The question is at which biaxial strain in the (001) plane the density of Cd2TeSe (P-4m2) comes to 5.92 g/cm³, within 0.01 g/cm³. The runs use bond-order in LAMMPS. Runs are possible only at -2.4, -1.6, -0.8 and 0 %.

At -0.8 %, the first run gives 5.89 g/cm³. The value is too low. We know that stretching a crystal usually lowers its density. So we move to -2.4 %. The result is 5.97 g/cm³.

The last two runs define a straight line. It meets the target near -1.40 %. The closest setting is -1.6 %, which gives 5.93 g/cm³. This is within the tolerance. The search ends.